## Search among crystals that contain germanium for a target Debye temperature

Runs with PBEsol in VASP are used to find a crystal with a Debye temperature of 492.38 K, within 20.00 K. There are 11 crystals that contain germanium to choose from, and they are calculated one at a time.

The volume per atom of each candidate is known from earlier calculations. The table lists these values.

| candidate | structure | volume per atom (Å³) |
|---|---|---|
| CsGeCl3 | R3m | 29.5 |
| SiGe | NiAs type | 17.6 |
| GeSn3Se4 | R3m | 25.6 |
| WMoSi2Ge2 | P4/mmm | 14.1 |
| NiPtSiGe | Pmm2 | 13.7 |
| Sr2SiGeO6 | Pmma | 10.4 |
| Nb4Co4SiGe3 | P-43m | 14.8 |
| TiVGe2 | Pmm2 | 14.8 |
| CaNi2Ge2 | I4/mmm | 16.1 |
| CsGeI3 | cubic perovskite | 40.4 |
| LaNbGe2O8 | I-4m2 | 12.6 |

For crystals that contain germanium, earlier results link volume per atom and Debye temperature. A higher value of one mostly comes with a lower value of the other. The choice of candidates follows this.

The first run is for NiPtSiGe. It gives 326.90 K. Too low a value calls for a smaller volume per atom. The next candidate is Sr2SiGeO6, at 10.4 Å³. The result is 733.94 K. A linear estimate gives about 12.4 Å³ for the volume per atom. Among the remaining crystals, LaNbGe2O8 at 12.6 Å³ is nearest. It gives 485.28 K. This value is close enough to the target. No further crystal is checked.